## Screening crystals that contain nitrogen for a chosen value of maximum zone-centre phonon frequency without LO shift

The task is to find which of 14 crystals that contain nitrogen has a maximum zone-centre phonon frequency without LO shift of 193 cm⁻¹, within 20 cm⁻¹. The maximum zone-centre phonon frequency without LO shift is calculated for one candidate at a time, with SevenNet-l3i5 in SevenNet. We begin from the mean nearest-neighbour distances obtained in earlier calculations, shown for each candidate in the table that follows.

| candidate | structure | mean nearest-neighbour distance (Å) |
|---|---|---|
| TiSnN2 | R-3m | 2.23 |
| TaAlN2O | C2/m | 1.92 |
| Pt2NCl | P4_2 | 2.04 |
| Mg2SiGeN4 | Pc | 1.87 |
| VWCN | Pmm2 | 2.13 |
| CaTaNO2 | P4/mmm | 2.17 |
| V7WCN5 | Amm2 | 2.01 |
| Ga3In2N5 | C2 | 2.02 |
| GdN | rock salt | 2.49 |
| Ta4V2C3N3 | P-62m | 2.16 |
| Sc3AlInN5 | I4mm | 2.14 |
| InN | rock salt | 2.36 |
| HfTi4N5 | R-3m | 2.15 |
| ZrHf3N4 | Pm-3m | 2.28 |

Among crystals that contain nitrogen, a larger mean nearest-neighbour distance has mostly gone together with a lower maximum zone-centre phonon frequency without LO shift in earlier results. This trend, which we apply only within crystals that contain nitrogen, guides our choice. Beginning with VWCN, we find a maximum zone-centre phonon frequency without LO shift of 727 cm⁻¹. Since the result is above the target, we turn to a crystal with a larger mean nearest-neighbour distance, namely GdN (2.49 Å). It gives 203 cm⁻¹. This crystal satisfies the target of 193 cm⁻¹, which ends the search.